We wish to identify which of 9 crystals that contain oxygen comes within 20.0 K of a Debye temperature of 485.9 K. Each candidate is calculated separately in GPAW 26.7.0 with PW91.

Earlier calculations have already given the mean nearest-neighbour distance of every candidate. These values are collected in the following table.

```
candidate	structure	mean nearest-neighbour distance (Å)
CaSnO3	cubic perovskite	2.193
MgO	rock salt	2.124
BaCaSn2O6	Fm-3m	2.226
MgZnO2	P4/mmm	2.140
HgO	zinc blende	2.294
ZnO	zinc blende	1.995
BaSnO3	cubic perovskite	2.257
HgO	wurtzite	2.273
CdO	zinc blende	2.216
```

Among crystals that contain oxygen, a larger mean nearest-neighbour distance has mostly gone together with a lower Debye temperature in earlier results. This helps us decide which candidate to try next. We begin with HgO (zinc blende). Its Debye temperature comes out as 99.3 K. Since the value is too low, the next candidate should have a smaller mean nearest-neighbour distance. We take MgZnO2 (2.140 Å) and find 647.9 K. If we draw a straight line through the last two results, we expect the target near a mean nearest-neighbour distance of 2.185 Å. The closest remaining crystal is CaSnO3 (2.193 Å), which yields 565.9 K. A linear estimate from the last two results suggests a mean nearest-neighbour distance of roughly 2.245 Å. Among those left, BaSnO3 is the nearest, at 2.257 Å. Its result is 489.2 K. This crystal meets the target within the tolerance, which concludes the search.